The question is which of 10 crystals of space group R-3c that contain oxygen has a band gap of 6.16 eV, to within 0.20 eV. The band gap is calculated for one candidate at a time with RPBE in SIESTA. Before these calculations, all structures were relaxed with PBEsol.

Each candidate's mean atomic mass is already on hand and is given in the table below.

| candidate | mean atomic mass (u) |
|---|---|
| LiNbO3 | 29.6 |
| Al2O3 | 20.4 |
| Cs6Cl4O | 86.8 |
| ZnCO3 | 25.1 |
| YAlO3 | 32.8 |
| LiAsO3 | 26.0 |
| CdCO3 | 34.5 |
| LaFeO3 | 48.6 |
| LaTiO3 | 47.0 |
| Ga2O3 | 37.5 |

Earlier results for crystals of space group R-3c that contain oxygen show that those with a higher mean atomic mass mostly have a smaller band gap, which guides the choice here. The calculation for LaTiO3, the first candidate, gives 0.00 eV. Too low. Moving to a lower mean atomic mass, we try ZnCO3 (25.1 u), which gives 3.98 eV. Below target, hence a candidate with a lower mean atomic mass: Al2O3, with 20.4 u, giving 6.18 eV. With 6.18 eV for Al2O3, the target of 6.16 eV is met, and the search ends after three runs.